To find which of 11 crystals that contain phosphorus reaches a density of 5.79 g/cm³ (within 0.09 g/cm³), candidates were run one by one with r2SCAN in GPAW 26.7.0. Already available for all candidates is the mean atomic mass, shown below.

```
candidate,structure,mean atomic mass (u)
Ba3BPO7,P6_3mc,47
BaFe2P2,I4/mmm,62
Mg2PBr,P-6m2,40
ZnSiAsP,Cc,50
In8As5P3,Pm,87
B2PN,R3m,17
MgAgP,P4/nmm,54
BeIn2P2S,P-6m2,55
BaNaP6,Cm,43
GaP,Pa-3,50
In3As2P,I-4m2,88
```

As earlier results for crystals that contain phosphorus show, a higher mean atomic mass usually means a higher density. Candidates are chosen with this in mind.

Starting with B2PN gives a density of 3.14 g/cm³. The value is below target. A higher mean atomic mass should help, so BaFe2P2 (mean atomic mass 62 u) was run next and gives 5.76 g/cm³. That matches the target of 5.79 g/cm³, and the search ends after two runs.